I want the pressure at which the lattice parameter a of Na2CuCl3 (P-3m1) reaches 3.591 Å, within 0.010 Å. I calculate it with PET-MAD-S 1.6 in UPET. My choice is limited to 0, 3, 6 and 12 GPa.

At 0 GPa the result is 3.833 Å. I need to correct a value that is too high. Given that pressure usually shortens the lattice parameters, the setting to try is 3 GPa. It yields 3.747 Å. The last two points, joined by a straight line, put the target near 8.4 GPa. Closest available: 6 GPa. It gives 3.684 Å. Drawing a straight line through the last two results, I expect the target at about 10.4 GPa. At 12 GPa, the nearest setting, the result is 3.595 Å. That meets the target of 3.591 Å, and I end the search.

The table lists every run so far, in the order of execution.

```
pressure (GPa)  a (Å)
0               3.833
3               3.747
6               3.684
12              3.595
```